Find, with r2SCAN in VASP 6.6.1, the share of H replaced by O that gives TiH2 (I4/mmm) a lattice parameter c of 4.5895 Å within 0.0200 Å. The search is restricted to the settings 0, 6.25, 12.5 and 25 %.

The first run, at 12.5 %, gives 4.4818 Å.

Too low, and one run shows no direction, so a second run follows at 6.25 %: 4.4578 Å.

The last step led away from the target. The other side, at 25 %, gives 4.5921 Å.

The result is close enough to 4.5895 Å, so the search is complete after three runs.